## Search among crystals that contain tantalum for a target elastic constant C33

Among 15 crystals that contain tantalum, a crystal with an elastic constant C33 of 155.0 GPa, to within 20.0 GPa, was sought. Candidates were calculated one after another with r2SCAN, using the unnamed plane-wave code.

Values of the formation energy for each candidate were available from earlier calculations and are listed in the following table.

```
candidate          formation energy (eV/atom)
TaAg4 (I4/m)                            0.410
TaWMoN3 (P3m1)                         -0.613
TaNbGe (I4/mmm)                        -0.372
TiTaW2 (P4mm)                          -0.001
SrTaNiAs2 (I-4m2)                      -0.729
Ta2VN3 (P-62m)                         -1.307
TiTa3Al2C2 (P3m1)                      -0.694
Ta2NbGe3 (P-3m1)                        0.004
ZrHf2TaN4 (I-4m2)                      -1.666
Ta2Ni (I4/mcm)                         -0.248
TaPt4 (I4/m)                           -0.593
LiTaO3 (R3c)                           -2.945
Ta3WC2 (P3m1)                          -0.565
Ta2Nb3 (R-3m)                          -0.005
Ta2VN3 (P-6m2)                         -1.292
```

The choice of candidates was guided by earlier results for crystals that contain tantalum, in which the elastic constant C33 was mostly lower where the formation energy was higher. Starting with ZrHf2TaN4, the calculation gave 636.1 GPa. Being too high, the result led to the choice of Ta2NbGe3, a crystal with a higher formation energy of 0.004 eV/atom, which yielded 211.1 GPa. By a linear estimate from the two latest results, the target corresponds to a formation energy of about 0.224 eV/atom. The closest remaining candidate, TaAg4 at 0.410 eV/atom, yielded 165.8 GPa. This crystal satisfied the requirement of 155.0 GPa, and the search closed after three runs.